Which of 12 crystals of space group P6_3/mmc has a density of 2.201 g/cm³, within 0.500 g/cm³? The density is calculated one candidate at a time with rSCAN in VASP. We already have the mean atomic mass for every candidate, as follows.

| candidate | mean atomic mass (u) |
|---|---|
| Na3Sb | 47.68 |
| Pt2Si | 139.41 |
| Rh3W | 123.14 |
| MgS2 | 29.48 |
| Al | 26.98 |
| Ag3As | 99.63 |
| WMoN2 | 76.95 |
| YN | 51.46 |
| W2GeC | 113.08 |
| Pd2Si | 80.31 |
| MgO | 20.15 |
| Si | 28.09 |

For crystals of space group P6_3/mmc, a higher mean atomic mass mostly goes with a higher density. The choice of candidate follows this.

A first calculation on Pt2Si gives 15.451 g/cm³.

Too high. Next is MgS2, whose mean atomic mass is lower at 29.48 u. The result is 2.412 g/cm³.

This is the crystal sought. The search ends after two runs.